# Biaxial strain in the (10-10) plane as a control on the Debye temperature of InAlN2 (P3m1)

The task: find the biaxial strain in the (10-10) plane at which InAlN2 (P3m1) has a Debye temperature of 520.90 K, within 1.00 K. We calculate with PBEsol in Quantum ESPRESSO 7.5. The answer has to come from a fixed set of settings, because runs are possible only at -3.6, -2.4, -1.2 and 0 %.

Our first setting is -2.4 %. It gives 516.88 K. The value lies below the target. A single run gives no direction, so we add a second run at 0 %, which gives 527.89 K. We fit a straight line to the last two runs and read off about -1.5 %. The run at -1.2 %, nearest to that, gives 523.44 K. The target, 520.90 K, lies between the results for -2.4 % and -1.2 %, but neither is within the tolerance. The closest is -1.2 %, with 523.44 K. A straight line between the two results reaches the target at about -1.7 %.